**A crystal with a chosen mean nearest-neighbour distance among crystals that contain nitrogen**

The task is to find which of 10 crystals that contain nitrogen has a mean nearest-neighbour distance of 1.2310 Å, within 0.0400 Å. The mean nearest-neighbour distance is calculated for one candidate at a time, with vdW-DF3-opt2 in Quantum ESPRESSO.

For all candidates, the mean atomic mass is known in advance. The values follow.

\begin{tabular}{lr}
\hline
candidate & mean atomic mass (u) \\
\hline
GaN (zinc blende) & 41.9 \\
Sc2AlB3N6 (P31m) & 19.4 \\
HfSi5N8 (I-4) & 30.8 \\
AlBPN (P3m1) & 20.7 \\
H4C9N2O (C2/m) & 9.8 \\
NbN (WC type) & 53.5 \\
Al4PN3 (Pm-3m) & 22.6 \\
Si5GeN8 (I-4) & 23.2 \\
H4CN2O (P2\_12\_12) & 7.5 \\
BN (zinc blende) & 12.4 \\
\hline
\end{tabular}

Among crystals that contain nitrogen, a higher mean atomic mass mostly goes with a larger mean nearest-neighbour distance. Earlier results show this. The choice of candidate follows from it.

The first candidate is H4CN2O. Its mean nearest-neighbour distance comes out at 1.0912 Å. The result is too low. Next comes BN, with a higher mean atomic mass of 12.4 u. Its value is 1.5669 Å. Linear estimate: the target lies at a mean atomic mass of about 8.9 u. Among those left, H4C9N2O is closest, with 9.8 u. It gives 1.2137 Å. The match is found. The search ends here, after three runs.